Among 13 crystals that contain silicon, a band gap of 1.40 eV, within 0.20 eV, is sought. Each candidate is calculated in turn with PBEsol+D3 in SIESTA. Before these calculations, each structure was relaxed with PBEsol. Known mean atomic mass of the candidates:

```
candidate     structure  mean atomic mass (u)
Si3SnO8            Pmmm                 27.58
Si3N4              P31c                 20.04
SiO2                 P1                 20.03
SiGeSn2O8           I-4                 38.84
Si4Ge3SnC8          R3m                 34.06
SiC         zinc blende                 20.05
ZnSiO3             Imm2                 28.29
Si4GeSn3C8          R3m                 39.82
SiO2             P3_221                 20.03
Si3P4              P31c                 29.74
MgZnSiO4     I2_12_12_1                 25.97
Si3As4             P31c                 54.85
Si3Sb4             P31c                 81.61
```

The choice is guided by earlier results for crystals that contain silicon: a higher mean atomic mass usually comes with a smaller band gap. The first candidate is Si3Sb4, with a band gap of 0.00 eV. The value lies below the target, so Si3As4 is chosen for its lower mean atomic mass, 54.85 u. It yields 0.25 eV. The value falls short of the target, so the next candidate has a lower mean atomic mass. SiGeSn2O8, at 38.84 u, gives 1.41 eV. The result is within the tolerance. This crystal is the one sought, found after three runs.